**Search over share of Sr replaced by Ba for the target Debye temperature of SrCl2 (fluorite)**

This search looks for the share of Sr replaced by Ba at which the Debye temperature of SrCl2 (fluorite) comes to 207.99 K, within 3.00 K, using PET-OMAD-S in UPET 0.3.1. Our setup supports runs at 0, 25, 50, 75 and 100 % only.

The first run, at 50 %, gives 200.14 K. This is too low, and one run does not show which way to move, so the second run goes to 0 %. It gives 235.59 K. The next run goes to 25 %, inside the interval from 0 % to 50 % that contains the target. It returns 217.37 K. Both neighbouring settings, 25 % and 50 %, miss the tolerance, although their results lie on either side of the target of 207.99 K. Of the two, 50 % is closer, with 200.14 K. A linear estimate puts the target at about 39 %.

The table below gives each run in turn, in the order in which it was made.

```
share replaced (%)  elastic Debye temperature (K)
50                                         200.14
0                                          235.59
25                                         217.37
```